The share of Cd replaced by Hg at which the Debye temperature of ZnCd5Te3Se3 (Cm) equals 171.4 K within 3.0 K is sought. Calculations are carried out with Stillinger-Weber in LAMMPS. Runs are possible at the following settings only: 0, 20, 60, 80 and 100 %.

The first run is made at 60 % and gives 184.4 K.
Because a single run gives no indication of how the setting should be changed to lower the value, a second run is performed at 20 %. The result is 209.0 K.
From a linear estimate based on the last two results, the target is expected near 81 %. The closest setting that can be used is 80 %, where 172.6 K is obtained.
The search therefore ends, the target of 171.4 K having been reached within the tolerance after three runs.